## Searching among crystals that contain zinc for a target refractive index

Which of 9 crystals that contain zinc has a refractive index of 1.914, to within 0.040? We calculate the refractive index with PBEsol in VASP, one candidate at a time. We already have the band gap for each candidate from previous calculations:

| candidate | structure | band gap (eV) |
|---|---|---|
| MgZnO2 | I4_1/amd | 1.854 |
| ZnAlAsSe | R3m | 1.327 |
| Mg3Zn2CdS6 | C2 | 2.345 |
| MgZnGa4O8 | F-43m | 2.804 |
| CaZn2O3 | I-4m2 | 1.419 |
| Mg3ZnS2O2 | Cmmm | 2.163 |
| LiZnInS2 | I-4m2 | 1.378 |
| MgZnAl4O8 | F-43m | 4.420 |
| CaMg2ZnCd2Se6 | Cm | 1.441 |

The choice is guided by what earlier results show for crystals that contain zinc, namely that a larger band gap mostly comes with a lower refractive index.

1. Our first choice is LiZnInS2. Its refractive index is 2.927.
2. To bring the value down, we pick MgZnGa4O8, whose band gap of 2.804 eV is larger. This yields 1.984.
3. The result lies above the target. We therefore move to MgZnAl4O8, with a larger band gap of 4.420 eV, and obtain 1.809.

The search ends without a match. On the results so far and the rule guiding the search, the crystal sought should have a band gap between 2.804 eV and 4.420 eV, yet none of the untried candidates falls in that range. The closest result was that of MgZnGa4O8, at 1.984.